This search looks for the strain along [001] under uniaxial stress at which the mean nearest-neighbour distance of Zn3CdHgTe5 (Cm) comes to 2.6845 Å, to within 0.0005 Å. Stillinger-Weber calculations, run in LAMMPS 22 Jul 2025. We can compute at 0, +1, +2 and +3 %, and at no setting in between.

Run 1: 0 %, result 2.6756 Å. As stretching a crystal usually moves its atoms apart, a value that is too low calls for a step toward +2 %. That run gives 2.6815 Å.

Drawing a line through the last two results gives about +3.0 %. At +3 % the result is 2.6847 Å. The target is met within tolerance after three runs. No further runs.